**A target maximum zone-centre phonon frequency without LO shift in crystals of three elements**

Which of these 13 crystals of three elements has a maximum zone-centre phonon frequency without LO shift of 398.84 cm⁻¹, within 20.00 cm⁻¹? We'll check them one by one, using PET-MAD-S 1.6 in UPET.

Earlier calculations gave the volume per atom for every candidate. The table lists them.

| candidate | structure | volume per atom (Å³) |
|---|---|---|
| Hf2TaC3 | P-3m1 | 12.0 |
| AlIn5P6 | P3m1 | 24.8 |
| TaNbSi2 | P-6m2 | 20.8 |
| Cu3Au5Sn8 | P2/m | 21.3 |
| Ge3SnPb4 | R3m | 33.7 |
| WMo3N4 | Fmm2 | 10.1 |
| In3As2P | Imm2 | 27.5 |
| TiNb5N6 | P-6m2 | 10.5 |
| Si7Ge4Sn | Cm | 22.1 |
| NaLiCl2 | P4/mmm | 19.6 |
| In2AsN | R3m | 21.4 |
| Pb5Te3S2 | I4/mmm | 31.9 |
| TaNbS8 | P422 | 18.8 |

Here is a useful trend. Among crystals of three elements, when the volume per atom is larger, the maximum zone-centre phonon frequency without LO shift is mostly lower. Earlier results show this. We follow it. Start with NaLiCl2. It comes out at 246.13 cm⁻¹. Too low. So next we want a smaller volume per atom. That's Hf2TaC3, at 12.0 Å³. It gives 629.98 cm⁻¹. Linear estimate: a volume per atom of about 16.6 Å³. Closest remaining: TaNbS8, at 18.8 Å³. Value: 397.20 cm⁻¹. So this is the crystal we were looking for.